Among 16 crystals that contain aluminium, we seek one whose volume per atom equals 24.375 Å³ within 0.500 Å³, evaluating the candidates one after another with PET-OMat-S in UPET.

The table below gives the known mean atomic mass of each candidate.

| candidate | structure | mean atomic mass (u) |
|---|---|---|
| Lu2YAlO6 | R32 | 56 |
| AlGa4InAs6 | Cm | 73 |
| AlBPN | I2_12_12_1 | 21 |
| Al2WB2 | Imm2 | 52 |
| Al2FeBi3O9 | P4/mmm | 59 |
| Y3Al2InN6 | P31m | 43 |
| CeAl3NiPd | P6_3/mmc | 64 |
| AlGaCoPd | P4mm | 66 |
| AlGa5P6 | C222 | 47 |
| AlGa6SbAs6 | Cm | 73 |
| Al2CoPtRu2 | P4mm | 85 |
| Al2CuRh | P4mm | 55 |
| KAlMo2O8 | P-3m1 | 32 |
| AlInCo4B4 | Cmmm | 42 |
| YSc2Al3N6 | C2/m | 29 |
| AlIn4As5 | I-4 | 86 |

Earlier results for crystals that contain aluminium show that those with a higher mean atomic mass mostly have a larger volume per atom, and this guided the choice of candidates.

For the first candidate, Al2CuRh, the calculation gives 14.001 Å³. With the result too low, the search moves to AlIn4As5, whose mean atomic mass of 86 u is higher, and obtains 28.258 Å³. The result is above the target, so AlGa4InAs6, with a lower mean atomic mass of 73 u, is calculated next and gives 24.696 Å³. The search thus ends with this crystal as the one that was sought.